The aim is to identify the strain along [010] under uniaxial stress for which ZrHf5N6 (P2/m) exhibits a volume per atom of 11.532 Å³ within 0.005 Å³. The calculations employ r2SCAN as implemented in VASP. The available runs are restricted to settings of -1, -0.5, 0, +0.5 and +1 %.

The search starts at 0 % and returns 11.583 Å³.

The current value is too high. As stretching a crystal usually gives it more volume, the appropriate next setting is -0.5 %, for which the calculation returned 11.558 Å³.

A straight line through the last two runs reaches the target at approximately -1.02 %. The nearest available setting, -1 %, gives 11.534 Å³.

This falls within the tolerance, and the search is accordingly concluded.

All runs described above are collected in the table below, in chronological order.

| strain (%) | volume per atom (Å³) |
|---|---|
| 0 | 11.583 |
| -0.5 | 11.558 |
| -1 | 11.534 |